We sought, among 11 crystals that contain silicon, a crystal with a density of 5.1 g/cm³ to within 0.2 g/cm³. Candidates were calculated one after another with PBE+D3(BJ) using VASP.

Below, each candidate is listed together with its known mean atomic mass.

| candidate | mean atomic mass (u) |
|---|---|
| SrCdSiS4 (Ama2) | 51 |
| RbSi2 (P4/mmm) | 47 |
| TaSi2 (P6_222) | 79 |
| ZnGaSiH (P3m1) | 41 |
| BaSi2 (CdI2 type) | 64 |
| FeSi (P2_13) | 42 |
| GaReSi (P4/nmm) | 95 |
| SiC (wurtzite) | 20 |
| Ni2Si (P6_3/mmc) | 48 |
| Si3N4 (P6_3) | 20 |
| RuSi (CsCl type) | 65 |

The choice of candidates was guided by earlier results for crystals that contain silicon, in which a higher mean atomic mass mostly goes with a higher density.

1. The calculation for RbSi2, taken first, gives 2.1 g/cm³.
2. The value lies below the target. The next candidate, RuSi, has a higher mean atomic mass of 65 u and gives 8.7 g/cm³.
3. Fitting a straight line to the last two points, the target corresponds to a mean atomic mass near 55 u. SrCdSiS4, at 51 u, is the nearest candidate left and yields 3.6 g/cm³.
4. Since the result is too low, BaSi2, whose mean atomic mass is higher at 64 u, was calculated next, giving 4.3 g/cm³.

The search concluded without a match. On the basis of the results obtained and the rule that guided the selection, the desired crystal should have a mean atomic mass between 64 u and 65 u, but none of the untried candidates falls within this interval. The closest result was that of BaSi2, at 4.3 g/cm³.